Using the unnamed code with r2SCAN+rVV10, I determine at which biaxial strain in the (001) plane the minimum optical phonon frequency of WMo3O12 (Pm) is 40.67 cm⁻¹, to within 0.50 cm⁻¹. I can run the calculations only at the following settings: -2.4, -1.2, 0, +1.2 and +2.4 %.

At +2.4 %, the first calculation yields 51.48 cm⁻¹. +1.2 % is my second choice: the first run sat at one end of the available settings and returned a value that was too high, so the remaining options all lie on one side. The run with +1.2 % gives 49.74 cm⁻¹. I continue further in the same direction, to -1.2 %. The result is 44.14 cm⁻¹. Drawing a straight line through the last two runs puts the target at roughly -2.7 %. I take -2.4 %, the nearest available, and get 40.49 cm⁻¹. The result lies within the tolerance. I end the search after four runs.